Task: find the strain along [0001] under uniaxial stress at which Al2GaInO6 (R3) has a transverse strain of -0.20 % (tolerance 0.04 %). Method: r2SCAN, in VASP. The admissible settings are -2, -1, +1 and +2 %, and no others.

First result, at +2 %, is -0.40 %. The value so far is too low. Since a crystal that is stretched in one direction usually shrinks across it, the next setting is -1 %, on the side this indicates. It gives 0.21 %.

The linear estimate is about +1.0 %, and the nearest setting available is +1 %. It gives -0.20 %. This is close enough to the target, and the search ends here after three runs.

All runs described above are listed below in the order in which they were made.

```
strain (%)  transverse strain (%)
2                           -0.40
-1                           0.21
1                           -0.20
```